## On the biaxial strain in the (001) plane required for a given in-plane stress of GaMo4Se8 (F-43m)

For GaMo4Se8 (F-43m), the biaxial strain in the (001) plane is sought at which the in-plane stress comes to -2.6 GPa, within 0.2 GPa. Each run is a calculation with PET-OMat-S in UPET 0.3.1. The set of settings at which calculations were possible is limited to -1.6, -0.8, +0.8 and +1.6 %.

The starting point is +0.8 %, for which the calculation returns 1.0 GPa. At this stage the result is too high. It is known that more stretching needs more tensile stress, and the search therefore moves to -1.6 %. This setting gives -2.5 GPa. This lies within the tolerance around the target of -2.6 GPa, and the search ends after two runs.